For GeSn3O4 (Cm), the question is which strain along [001] under uniaxial stress gives a mean nearest-neighbour distance of 2.1881 Å, to within 0.0020 Å. It is answered with rev-vdW-DF2 calculations in VASP. Runs can be performed only at -1, 0, +1 and +2 %.

A first run at 0 % yields 2.1474 Å.

Current value: too low. As stretching a crystal usually moves its atoms apart, the search turns to +1 %, which returns 2.1874 Å.

That is close enough to 2.1881 Å, and the search finishes here.